Goal: among 8 films with (001) faces that contain bromine, find one with an ionisation energy of 6.605 eV (tolerance 0.040 eV). Each candidate is calculated separately in Quantum ESPRESSO at the PBEsol level.

Known mean nearest-neighbour distance values for the candidates, from earlier calculations:

\begin{tabular}{lrrr}
\hline
candidate & crystal structure & film & mean nearest-neighbour distance (Å) \\
\hline
NaBrO3(001) & P2\_13 & 13.3 Å & 1.8235 \\
Na5Br2Cl3(001) & C2/m & 12.8 Å & 2.7637 \\
RbBr(001) & – & 10 Å, Rb at the surface & 3.3979 \\
RbAg2Br3(001) & – & 10 Å, Ag at the surface & 2.9165 \\
Cs2RbBr3(001) & – & 10 Å, Cs at the surface & 3.4222 \\
NaBr(001) & rock salt & 11.8 Å & 2.9370 \\
LiBr(001) & rock salt & 10.8 Å & 2.6185 \\
RbK2Br3(001) & – & 10 Å, K at the surface & 3.3142 \\
\hline
\end{tabular}

Guide for the choice: in earlier results for films with (001) faces that contain bromine, a larger mean nearest-neighbour distance mostly comes with a lower ionisation energy.

Run 1 is NaBrO3(001). Result: 6.832 eV.

To bring the value down, LiBr(001) is chosen (mean nearest-neighbour distance 2.6185 Å, larger). Result: 6.614 eV.

Match found. The search ends with this crystal.